**Candidates from crystals of space group P-4m2 with a prescribed effective electron mass**

The aim of this search is to identify, among 12 crystals of space group P-4m2, one whose effective electron mass equals 0.14 mₑ to within 0.02 mₑ. Each candidate was calculated individually with CP2K 2026.2 at the PBE level. The table below gives the band gap of each candidate, taken from earlier calculations.

```
candidate       band gap (eV)
Cd2TeS                   0.40
Hf2Si4GeSnO16            1.33
ZrHfGe2O8                0.88
Cd3HgS4                  0.56
RbCaInP2                 0.73
ScAlN2                   2.16
InBN2                    0.67
Cs2Pb2Br3Cl3             1.88
Cs2Sn2Br3Cl3             0.85
Cs2Ge2Br3Cl3             0.91
BaNa2Sr3Li2H12           1.63
Al2Ga2Sb3As              0.36
```

Previous results for crystals of space group P-4m2 show a general tendency for the effective electron mass to be larger when the band gap is larger, and candidates were chosen with this in mind.

1. The first calculation, for Cs2Pb2Br3Cl3, yields an effective electron mass of 0.24 mₑ.
2. Since the result is too high, a candidate with a smaller band gap was selected, namely Hf2Si4GeSnO16 (1.33 eV), which gives 0.44 mₑ.
3. Contrary to the expected trend, Hf2Si4GeSnO16 moves the result away from the target, so the band gap cannot be the sole guide. As the result exceeds the target, we turned to Al2Ga2Sb3As, whose band gap is smaller (0.36 eV). The calculated value is 0.03 mₑ.
4. From the last two results, a linear estimate gives a band gap of approximately 0.62 eV. Among the candidates not yet calculated, InBN2 (0.67 eV) is nearest, and its value is 0.14 mₑ.

Its value matches the target of 0.14 mₑ within the tolerance, so this is the crystal being looked for.